This part of the report searches for the biaxial strain in the (0001) plane that gives NbVCN (P3m1) a Fermi velocity of 3.636 ×10⁵ m/s, within 0.020 ×10⁵ m/s, based on calculations with LDA in FLEUR MaX-R8.1. All calculations were done on structures that had previously been relaxed with r2SCAN. Only the settings -3, -1.5, 0, +1.5 and +3 % were available for the runs.

A first run was made at 0 % and gave 3.525 ×10⁵ m/s.

This is too low, and one run alone does not show which way to go, so a second run was made at +3 %, which gives 3.359 ×10⁵ m/s.

Drawing a straight line through the last two results, the target would be reached at about -2.0 %. The closest setting available is -1.5 %, and it gives 3.645 ×10⁵ m/s.

This is close enough to the target of 3.636 ×10⁵ m/s, so the search ended after three runs.

Every run described in this section appears in the table below, ordered from first to last.

| strain (%) | mean Fermi velocity (×10⁵ m/s) |
|---|---|
| 0 | 3.525 |
| 3 | 3.359 |
| -1.5 | 3.645 |